The aim is to find the pressure that brings the minimum direct gap of La3YAl4O12 (Im-3m) to 3.231 eV, within 0.004 eV. Each run is a PBEsol calculation in CP2K. For reference, the available settings are 0, 3, 6 and 12 GPa, and no others.

The first run, at 0 GPa, gives 3.210 eV. Since the first run already used the outermost setting and fell short, only one side of the range is left to try. With 6 GPa, the value comes out at 3.255 eV. A straight line through the last two runs reaches the target at about 2.8 GPa. The nearest available setting is 3 GPa, which gives 3.233 eV. That is close enough to the target of 3.231 eV, and the search stops here.